## On the share of Bi replaced by Sb at which ZrCoBi (half-Heusler) attains a set density

The share of Bi replaced by Sb is to be found at which ZrCoBi (half-Heusler) has a density of 9.261 g/cm³, within 0.100 g/cm³. Calculations are done with PBEsol in SIESTA 5.4.2. Only the settings 0, 25, 50, 75 and 100 % can be used for runs.

First, 25 % is tried, giving 9.797 g/cm³.

This lies above the target. For a second point, the run at 50 % gives 9.298 g/cm³.

The target is reached within the tolerance, and the search is stopped.